Among 15 crystals of space group Pm-3m we look for a crystal whose Debye temperature is 253 K to within 30 K. Each candidate is calculated separately with r2SCAN, using the unnamed code. The table below gives the mean nearest-neighbour distance of every candidate, taken from earlier calculations.

| candidate | mean nearest-neighbour distance (Å) |
|---|---|
| CsRb3F4 | 2.874 |
| Ca3VSe4 | 2.899 |
| La4BiSb3 | 3.293 |
| Ti3NbN4 | 2.142 |
| TaO | 2.104 |
| Pb4SeS3 | 3.016 |
| Ti4Fe8Sn3C | 2.466 |
| Zn3CdO4 | 2.204 |
| Lu3PbS4 | 2.764 |
| La3YN | 2.837 |
| NbSi3N4 | 2.156 |
| CaB6 | 1.867 |
| Sc3HfN4 | 2.248 |
| Hf3InN4 | 2.290 |
| GaCd3C | 2.497 |

For crystals of space group Pm-3m, earlier results suggest that a larger mean nearest-neighbour distance usually comes with a lower Debye temperature, so the choice follows that trend.

For Ti4Fe8Sn3C, chosen first, the result is 506 K. The result is above the target. The next candidate should have a larger mean nearest-neighbour distance, and CsRb3F4 (mean nearest-neighbour distance 2.874 Å) gives 205 K. Joining the last two results by a straight line gives a mean nearest-neighbour distance of about 2.809 Å for the target. Among those left, La3YN is closest, at 2.837 Å, and it gives 236 K. This matches the target of 253 K within the tolerance. The crystal sought has been found.